We have 10 films that contain aluminium and want one whose electron affinity is 4.078 eV, plus or minus 0.060 eV. One candidate at a time, we calculate it with LAK in VASP. Before these calculations, the crystal structures had already been relaxed with PBE. Earlier calculations give us the band gap for each candidate. They are collected here:

| candidate | crystal structure | film | band gap (eV) |
|---|---|---|---|
| Al2O3(10-11) | R-3c | 4.0 Å | 3.9 |
| Al2AsP(11-20) | P3m1 | 9.9 Å | 2.3 |
| TaAlO4(110) | C2/m | 7.2 Å | 4.6 |
| Al3As2P(010) | Imm2 | 12.0 Å | 1.7 |
| AlBN2(010) | Cm | 8.2 Å | 2.4 |
| Al2GaAs2P(100) | Imm2 | 8.0 Å | 1.8 |
| Al4InAs2P3(11-20) | R3m | 4.0 Å | 2.6 |
| AlGaO3(100) | C2/m | 5.9 Å | 3.7 |
| AlBAs2(11-20) | – | 9 Å, As at the surface | 0.8 |
| LaAlO3(100) | I4/mcm | 10.8 Å | 4.3 |

So for films that contain aluminium, the earlier results suggest a rule: when the band gap is larger, the electron affinity is mostly smaller. We use that to pick candidates.

We start with TaAlO4(110), and its electron affinity comes out at 2.999 eV. We're under the target, so the next candidate should have a smaller band gap. Al4InAs2P3(11-20) has 2.6 eV, and it comes out at 3.530 eV. Too low. We go to a smaller band gap and take Al2GaAs2P(100), whose band gap is 1.8 eV. That gives 3.962 eV. A straight line through the last two results puts the target at a band gap of about 1.6 eV. Of the crystals left, Al3As2P(010) comes nearest with 1.7 eV, and it gives 4.099 eV. That is within the tolerance, so this crystal is the one we were looking for, found after four runs.